Screening crystals of space group P3m1 for a chosen value of the mean nearest-neighbour distance

Which of 12 crystals of space group P3m1 has a mean nearest-neighbour distance of 2.2908 Å, to within 0.0200 Å? We calculate the mean nearest-neighbour distance with rev-vdW-DF2 in VASP, one candidate at a time.

We already have the mean atomic mass for all candidates. These values are listed here.

```
candidate   mean atomic mass (u)
PtMoSnS6                   66.90
TiWSeS3                    67.81
YGa2B3As6                  59.19
WSnSe4                    103.07
TaWTe3S                   129.94
Mo2SeS3                    61.18
WMo3Te7S                  116.41
ScAl3B2N6                  19.30
MoSn2Se3S3                 74.05
HgSnSb2Te5                133.42
Ga3SbN2                    59.82
TiMoTe2Se2                 92.83
```

In earlier results for crystals of space group P3m1, candidates with a higher mean atomic mass have mostly had a larger mean nearest-neighbour distance, which points the search in a useful direction.

We start with WMo3Te7S, whose mean nearest-neighbour distance comes out as 2.6838 Å.

The result lies above the target. We therefore move to MoSn2Se3S3, with a lower mean atomic mass of 74.05 u, and obtain 2.5962 Å.

The value exceeds the target, so we turn to a crystal with a lower mean atomic mass. For YGa2B3As6, at 59.19 u, the result is 2.2982 Å.

This result is within the tolerance of the target value, so the search stops, having needed three runs.